Which pressure gives BaO (rock salt) an electronic permittivity of 4.283, within 0.004? Runs with PBEsol in VASP are carried out until this is settled. Calculations can be carried out only at the following settings: 0, 2, 4 and 8 GPa.

The first run, at 4 GPa, gives 4.323.

This lies above the target. A second run at 2 GPa is needed to establish the direction, and it gives 4.302.

The last two runs suggest, by a linear estimate, a setting of about 0.2 GPa. The closest one available is 0 GPa, and it yields 4.280.

Since this is within the tolerance, the search is complete.